### Search over strain along [100] under uniaxial stress for the target minimum direct gap of Lu2Si2O7 (C2/m)

The task is to determine the strain along [100] under uniaxial stress that brings the minimum direct gap of Lu2Si2O7 (C2/m) to 4.607 eV within 0.010 eV. All runs use PBEsol in VASP 6.6.1. The accessible settings are limited to -2.4, -1.2, 0, +1.2 and +2.4 %.

The search starts at +2.4 %, which gives 4.492 eV.
First run at an extreme setting: value too low. Remaining settings are all on one side. Next run: +1.2 %, result 4.555 eV.
By a linear estimate, the target lies at about +0.2 %. Running at the nearest available setting, 0 %, gives 4.611 eV.
The target of 4.607 eV is met within tolerance, and the search stops here.